For KMgF3 (cubic perovskite), the biaxial strain in the (110) plane is sought at which the minimum direct gap equals 7.822 eV, within 0.010 eV. Calculations with MS2, carried out in GPAW 26.7.0, provide the answer. Structural relaxation preceded these calculations and was carried out with PBE. The available settings are restricted to -1, -0.5, 0, +0.5 and +1 %, and no intermediate values can be computed.

The first run, at −1 %, gives 7.862 eV.

The next run uses −0.5 % and gives 7.827 eV. It was chosen because the first run, at a setting at one end of the range, had given a value that was too high, which left only settings on one side.

This value lies within the tolerance, so no further runs are needed.